Which of 10 films with (100) faces that contain phosphorus has a minimum direct gap of 0.78 eV, within 0.05 eV? The minimum direct gap is calculated with r2SCAN in VASP, one candidate at a time. Earlier calculations give the mean nearest-neighbour distance for every candidate, as listed below.

| candidate | crystal structure | film | mean nearest-neighbour distance (Å) |
|---|---|---|---|
| Al2InP3(100) | Imm2 | 7.9 Å | 2.365 |
| AlInAsP(100) | Pmn2_1 | 6.1 Å | 2.408 |
| BiPO4(100) | Cmcm | 10.5 Å | 1.673 |
| Ga2In3P5(100) | I-4m2 | 8.0 Å | 2.434 |
| Ga5As4P(100) | Imm2 | 6.0 Å | 2.403 |
| Ag3PS4(100) | Pmn2_1 | 15.1 Å | 2.219 |
| Al5As3P2(100) | I-4m2 | 7.9 Å | 2.374 |
| Ga2InAs2P(100) | Imm2 | 6.1 Å | 2.413 |
| Ga3Sb2P(100) | Imm2 | 8.3 Å | 2.444 |
| In3SbAsP(100) | Imm2 | 10.9 Å | 2.627 |

Earlier data on films with (100) faces that contain phosphorus show that the minimum direct gap is mostly smaller where the mean nearest-neighbour distance is larger. This holds for films with (100) faces that contain phosphorus and directs the search. For Al2InP3(100), the first candidate, the minimum direct gap comes out as 2.05 eV. The result exceeds the target. In3SbAsP(100), whose mean nearest-neighbour distance is larger at 2.627 Å, follows and gives 0.78 eV. This is the crystal that was looked for, and the search ends.